For AlRu (CsCl type), the question is which biaxial strain in the (001) plane gives a maximum zone-centre phonon frequency without LO shift of 336.7 cm⁻¹ within 2.0 cm⁻¹. It is answered with PBEsol calculations, run in GPAW 26.7.0. For this question the available settings are -2.4, -1.2, 0, +1.2 and +2.4 %. No other values can be computed.

A first run is made at 0 %. It gives 325.0 cm⁻¹. The value is below the target, and a single run does not show which way to go. A second run at +1.2 % gives 318.2 cm⁻¹. A linear estimate from the last two results places the target near -2.1 %, so the next run is at -2.4 %, the closest setting. It gives 347.7 cm⁻¹. Drawing a straight line through the two latest points puts the target at roughly -1.1 %. At -1.2 %, the nearest available setting, the result is 336.6 cm⁻¹. This is within the tolerance of the target, so the search ends after four runs.